Finding the pressure that gives HfB2 (P6/mmm) the wanted c-axis thermal expansion coefficient at 300 K

The goal is a c-axis thermal expansion coefficient at 300 K of 5.50 ×10⁻⁶/K for HfB2 (P6/mmm), with a tolerance of 0.08 ×10⁻⁶/K, and the setting we vary is the pressure. Each run is a PBEsol calculation in VASP. We can only run the calculation at a fixed set of settings, namely 0, 2.5, 5 and 10 GPa.

We start at 0 GPa and get 6.19 ×10⁻⁶/K.

So the opening run was at the edge of the range, and it gave too high a value. There is no room to go further out, which means every remaining candidate is on one side. We take 5 GPa next and get 5.73 ×10⁻⁶/K.

The last step helped but didn't get us there, so we push on to 10 GPa, which gives 5.33 ×10⁻⁶/K.

Between 5 GPa and 10 GPa there is no other setting to try, and the target of 5.50 ×10⁻⁶/K lies between their results. Neither is within the tolerance. The best we have is 10 GPa, with 5.33 ×10⁻⁶/K. A straight-line interpolation suggests the target would sit near 7.9 GPa.